A target birefringence of -0.029, with a tolerance of 0.001, is set for Cs2SrV4O12 (P4/mmm). The required pressure is located by calculations with PBEsol in VASP 6.6.1. Calculations can be carried out at 0, 1.5, 3 and 6 GPa and at no other settings.

At 0 GPa, a value of -0.041 is obtained in the first run.

1.5 GPa was chosen next and gave -0.035. It was selected because the first run, made at an extreme setting, gave a value that was too low, which leaves only the settings on one side.

A linear estimate from the last two runs places the target at about 3.0 GPa. The run is made at 3 GPa, the nearest available setting, and gives -0.029.

With this, -0.029 is reached within the tolerance, and no further setting is tried.